Mean nearest-neighbour distance of Ni3Cu (Cu3Au type) as a function of pressure

The aim is to find the pressure at which Ni3Cu (Cu3Au type) has a mean nearest-neighbour distance of 2.502 Å, within 0.002 Å. Method: MACE-MPA-0 in MACE. The search is limited to 0, 2, 4, 6 and 8 GPa, as runs at other settings are not possible.

The first run, at 4 GPa, gives 2.493 Å. The current value is too low. It is known that pressure usually brings the atoms closer together. This points to 0 GPa, and the run there gives 2.510 Å.

A straight line through the two latest runs points to about 1.9 GPa. The run at 2 GPa, closest to it, gives 2.501 Å. This meets the target of 2.502 Å within the tolerance, and the search ends after three runs.